### Cu6PtIr3 (P-6m2): setting the lattice parameter c by pressure

Sought here is the pressure that gives Cu6PtIr3 (P-6m2) a lattice parameter c of 20.92 Å within 0.01 Å. The values come from LDA in SIESTA 5.4.2. At settings other than 0, 2, 4, 6 and 8 GPa, no runs can be done.

A first calculation at 0 GPa returns 21.00 Å. It is known that pressure usually shortens the lattice parameters. With the current value too high, that points to 4 GPa, and the run there gives 20.87 Å. A straight line through the last two runs reaches the target at about 2.5 GPa. The nearest available setting, 2 GPa, gives 20.92 Å. The target of 20.92 Å is met within the tolerance, and the search is complete after three runs.